This section finds the biaxial strain in its plane at which HfTeSe (single layer) has a mean nearest-neighbour distance of 2.753 Å, within 0.001 Å. The runs use r2SCAN in GPAW 26.7.0. Runs are available only at 0, +0.75, +1.5 and +3 %.

Starting at 0 %, the value is 2.747 Å. The result so far is too low. Since stretching a crystal usually moves its atoms apart, the next setting is +0.75 %. It gives 2.753 Å. This is within the tolerance. The search ends here.